## Tuning the mean nearest-neighbour distance of Sr2Pb2SO3 (Fmm2) by biaxial strain in the (001) plane

The question addressed is which biaxial strain in the (001) plane brings the mean nearest-neighbour distance of Sr2Pb2SO3 (Fmm2) to 2.4738 Å, within 0.0020 Å. Answers are obtained from rev-vdW-DF2 calculations carried out in VASP. Within this study, a crystal can be evaluated at -1.6, -0.8, 0, +0.8 and +1.6 % only.

The initial setting is 0 %. This gives 2.4624 Å. So far the value is too low. It is known that stretching a crystal usually moves its atoms apart. The search therefore moves to +1.6 %, and the result is 2.4827 Å. A linear estimate from the last two runs places the target near +0.90 %. The closest setting available is +0.8 %, which yields 2.4727 Å. The result lies within the tolerance, so the search is concluded.